The task is to find, among 12 films that contain lanthanum, a crystal with a density of states near the Fermi level of 0.83 states/eV per atom, within 0.03 states/eV per atom. Candidates are calculated one at a time with PBE in VASP. The mean nearest-neighbour distance of each candidate is known from earlier calculations and is listed below.

```
candidate         crystal structure                     film  mean nearest-neighbour distance (Å)
La2ZnAu(110)                 P4/mmm                   10.7 Å                               3.1336
LaHg(110)                 CsCl type                   16.6 Å                               3.3287
SrLaI4(001)                    C2/c                    9.3 Å                               3.2669
LaMn2Si2(101)                I4/mmm                    7.5 Å                               2.4717
LaB6(110)                     Pm-3m                   14.7 Å                               1.8650
LaNiBN(100)                  P4/nmm                    5.6 Å                               1.8397
La3Al2Ga3In(100)                  –  13 Å, In at the surface                               2.8770
LaPtGe(110)                  I4_1md                    4.6 Å                               2.5919
LaIrSi3(100)                   I4mm                    6.4 Å                               2.5365
LaSe(001)                 rock salt                   12.2 Å                               2.9968
LaPd2Sb2(100)                P4/nmm                    9.4 Å                               2.7507
LaC2(001)                         –   13 Å, C at the surface                               1.7177
```

Among films that contain lanthanum, those with a larger mean nearest-neighbour distance have mostly had a higher density of states near the Fermi level in earlier results, and the search uses this as a guide.

For LaHg(110), the first candidate, the density of states near the Fermi level comes out as 1.33 states/eV per atom. The result is too high. The next candidate, LaMn2Si2(101), has a smaller mean nearest-neighbour distance (2.4717 Å) and gives 0.83 states/eV per atom. This lies inside the tolerance, which identifies this crystal as the one sought.